The aim here is to find the strain along [0001] under uniaxial stress at which the volume per atom of GeSn (P3m1) reaches 28.98 Å³, within 0.04 Å³. Calculations with PBEsol in SIESTA provide the answer. Runs are available at -3.6, -2.4, -1.2 and 0 % and at no other settings.

The first run, at -2.4 %, gives 28.88 Å³.

It is known that stretching a crystal usually gives it more volume. Since the value found so far is too low, the search shifts accordingly to -1.2 %, where the result is 29.07 Å³.

In the end no setting hits the mark. The neighbouring settings -2.4 % and -1.2 % give results that bracket the target of 28.98 Å³, yet neither falls within the tolerance. The closer of the two is -1.2 %, at 29.07 Å³, and a straight line between the two results would reach the target at roughly -1.8 %.